**Search for the strain along [100] under uniaxial stress that gives MnNiF4 (Cmmm) the wanted volume per atom**

At which strain along [100] under uniaxial stress does the volume per atom of MnNiF4 (Cmmm) reach 12.377 Å³, within 0.010 Å³? This was determined with PBE+U calculations in SIESTA 5.4.2. Runs are restricted to -2.4, -1.6, -0.8 and 0 %.

At 0 %, the initial value is 12.417 Å³. Because stretching a crystal usually gives it more volume, a result that is too high points to -1.6 % as the next setting. That run gives 12.298 Å³. Next, -0.8 % is chosen as the available setting nearest to -0.54 %, where a straight line through the last two results meets the target. It gives 12.356 Å³. For the neighbouring settings -0.8 % and 0 %, the results lie on either side of 12.377 Å³, yet neither is close enough. The search therefore ends without a match. The nearest result, 12.356 Å³, belongs to -0.8 %, and a linear estimate puts the target at about -0.52 %.

For reference, the runs discussed above are summarized below in chronological order.

```
strain (%)  volume per atom (Å³)
0                         12.417
-1.6                      12.298
-0.8                      12.356
```